Progress on a search of crystals that contain germanium by mean nearest-neighbour distance

The question is which of 11 crystals that contain germanium has a mean nearest-neighbour distance of 2.1144 Å, within 0.0400 Å. We calculate the mean nearest-neighbour distance with PBEsol in VASP 6.6.1, one candidate at a time. The mean atomic mass is already known for each candidate and is listed in the table below.

```
candidate   structure  mean atomic mass (u)
Ge3C           P6_3mc                  57.5
HfTiCu2Ge2       Cmmm                  83.1
HfGe2N4        P2_1/m                  54.3
VNiSiGe        Pmn2_1                  52.6
Zr4CdGeC2       P-6m2                  71.7
CdGe2SnSb4         Cm                 107.9
AgGeB        P6_3/mmc                  63.8
Ge2SnN4            Pm                  45.7
Co4Si3Ge           R3                  49.1
Pt4GeTe5         R-3m                 149.1
GeSn3O8          Cmmm                  46.4
```

Among crystals that contain germanium, a higher mean atomic mass has mostly gone together with a larger mean nearest-neighbour distance in earlier results. That trend helps decide which candidate to try next.

For the first candidate, Ge2SnN4, the result is 1.8658 Å. Since the value is too low, we picked Zr4CdGeC2, which has a higher mean atomic mass of 71.7 u. The result is 2.4660 Å. From a linear estimate through the last two points, the target corresponds to a mean atomic mass near 56.5 u. The closest candidate left is Ge3C, at 57.5 u, which yields 2.1225 Å. This is within the tolerance, so this crystal is the one sought.